# The pressure at which CuO2 (Cmcm) reaches a chosen lattice parameter b

The question is which pressure gives CuO2 (Cmcm) a lattice parameter b of 9.301 Å, to within 0.040 Å, and it is answered by r2SCAN+D3(BJ) calculations in VASP. Calculations are available only at 0, 5, 10 and 20 GPa, so the answer has to be chosen from among these settings.

The search opens with a run at 0 GPa, which gives 9.830 Å. We know that pressure usually shortens the lattice parameters. With the value so far too high, this tells us to continue with 5 GPa, and that run yields 9.418 Å. Since the last step helped without reaching the target, we continue in the same direction to 10 GPa. The result is 9.283 Å. The result agrees with 9.301 Å to within the tolerance, and no further runs are needed. By interpolation between the runs, the exact target of 9.301 Å corresponds to about 9.33 GPa.